The aim is the strain along [1-100] under uniaxial stress giving TiO2 (P3_221) a volume per atom of 19.765 Å³, within 0.007 Å³, found by PET-MAD-S 1.6 calculations in UPET. The computed data cover only the settings -1.6, -0.8, 0, +0.8 and +1.6 %.

The search starts at 0 %, with 19.749 Å³.

With the current value too low, the search moves to +0.8 %, because stretching a crystal usually gives it more volume. This setting gives 19.784 Å³.

Neither 0 % nor +0.8 %, adjacent among the available settings, gives a result within the tolerance of the target value, although the target of 19.765 Å³ lies between them. The best available is 0 %, at 19.749 Å³. The straight line joining the two results meets the target at about +0.37 %.